Which of 15 crystals of space group I4/mmm that contain silicon has a volume per atom of 15.22 Å³, within 0.20 Å³? We calculated the volume per atom for one candidate at a time with PBE in VASP 6.6.1. Known values of the mean atomic mass for the candidates are as follows.

| candidate | mean atomic mass (u) |
|---|---|
| ErFe2Si3 | 61 |
| GdCo2Si2 | 66 |
| Zr3Mn4Si6 | 51 |
| NiRu2Si6 | 48 |
| Co4IrSi10 | 47 |
| HfCo2Si2 | 71 |
| PrRu2Si2 | 80 |
| Ta4Mn4Si7 | 76 |
| HoV4Si8 | 46 |
| SiGe2SnPb8 | 162 |
| Ti4Co4Si7 | 42 |
| TmFe2Si2 | 67 |
| ScFeNiSi3 | 41 |
| VSi2 | 36 |
| CaPd2Si2 | 62 |

Earlier results for crystals of space group I4/mmm that contain silicon suggest that the volume per atom is mostly larger where the mean atomic mass is higher, and the search uses this as a guide.

We began with NiRu2Si6, which gives 14.56 Å³.

The value is too low, so the next candidate, Zr3Mn4Si6, has a higher mean atomic mass (51 u). It yields 15.20 Å³.

So this is the one, and the search is complete after two runs.